Looking through crystals of space group Cm for the right minimum direct gap

To find which of 13 crystals of space group Cm has a minimum direct gap within 0.10 eV of 2.72 eV, I calculated the candidates in turn with LAK, using VASP 6.6.1. The crystal structures I started from were relaxed with r2SCAN.

For guidance I used the known mean atomic mass of each candidate, given in this table.

<table>
<tr><th>candidate</th><th>mean atomic mass (u)</th></tr>
<tr><td>AlGaIn2O6</td><td>42</td></tr>
<tr><td>MgHg7O8</td><td>97</td></tr>
<tr><td>AlB3PN3</td><td>17</td></tr>
<tr><td>Al6AsP5</td><td>33</td></tr>
<tr><td>AlGaIn4N6</td><td>53</td></tr>
<tr><td>ZrSn2Pb3O9</td><td>73</td></tr>
<tr><td>Ga3SbAs2</td><td>80</td></tr>
<tr><td>Ge2BiSbTe5</td><td>124</td></tr>
<tr><td>CaZn3O4</td><td>38</td></tr>
<tr><td>In4BP5</td><td>62</td></tr>
<tr><td>Mg3Sc2Al3InO12</td><td>26</td></tr>
<tr><td>Al2GaInN4</td><td>37</td></tr>
<tr><td>ScAlO3</td><td>24</td></tr>
</table>

I chose with one rule in mind: for crystals of space group Cm, earlier results show the mean atomic mass and the minimum direct gap mostly move in opposite directions, so a higher mean atomic mass points to a smaller minimum direct gap. I started with MgHg7O8, whose minimum direct gap came out at 0.52 eV. As the last result was too low, the search moved to a lower mean atomic mass and took AlGaIn4N6 (53 u), giving 1.14 eV. Too low. Next I took ScAlO3, whose mean atomic mass is lower (24 u), and got 3.77 eV. Following a straight line through the last two results, the target lies at a mean atomic mass of about 36 u. The nearest crystal left is Al2GaInN4 (37 u), and its result was 2.72 eV. Al2GaInN4 comes out at 2.72 eV, so the search ended there, after four runs in all.